There are 8 arsenic-doped crystals. We need one with a change in volume per atom of 3.9 % within 0.1 %. Each candidate is run separately with PBEsol in Quantum ESPRESSO 7.5. The candidates and their distance to the site's neighbours, as found in earlier calculations, are as follows.

| candidate | crystal structure | defect | mean distance to neighbours (Å) |
|---|---|---|---|
| Pd2Si | antifluorite | As-doped, cell of 24 atoms | 2.509 |
| Zr2SN2 | P6_3/mmc | As-doped, cell of 30 atoms | 2.996 |
| Ti2Si3Ge | C222_1 | As-doped, cell of 24 atoms | 2.851 |
| Hf4CN2 | I-4m2 | As-doped, cell of 35 atoms | 2.482 |
| WSiGe | P4/nmm | As-doped, cell of 24 atoms | 2.668 |
| Zn2CdO3 | P6_3mc | As-doped, cell of 36 atoms | 2.496 |
| BN | zinc blende | As-doped, cell of 54 atoms | 1.827 |
| MoN | P6_3/mmc | As-doped, cell of 32 atoms | 2.357 |

In earlier results for arsenic-doped crystals, distance to the site's neighbours and change in volume per atom mostly move in opposite directions. A larger distance to the site's neighbours points to a smaller change in volume per atom. The next candidate is picked on that basis. First candidate: As-doped Ti2Si3Ge. Its change in volume per atom is -0.1 %. Too low. We choose As-doped BN, with a smaller distance to the site's neighbours of 1.827 Å. It gives 4.4 %. Above target. Next candidate: As-doped MoN, whose distance to the site's neighbours is larger at 2.357 Å. Result: 4.2 %. Too high, so we look for a larger distance to the site's neighbours. As-doped Hf4CN2 has 2.482 Å. It gives 3.9 %. The target was 3.9 %. This crystal meets it, so the search stops.